The question addressed by these PET-OMAD-S calculations in UPET is at which pressure the density of Cd4SeS3 (Cm) equals 5.38 g/cm³, within a tolerance of 0.02 g/cm³. Only the settings 0, 2, 4 and 6 GPa were available for the runs.

At 0 GPa, the first calculation gives a value of 5.07 g/cm³.

At this point the result is too low. It is known that pressure raises the density. This points the search toward 4 GPa, where the value is 5.39 g/cm³. The result lies within the tolerance, and the search is complete after two runs.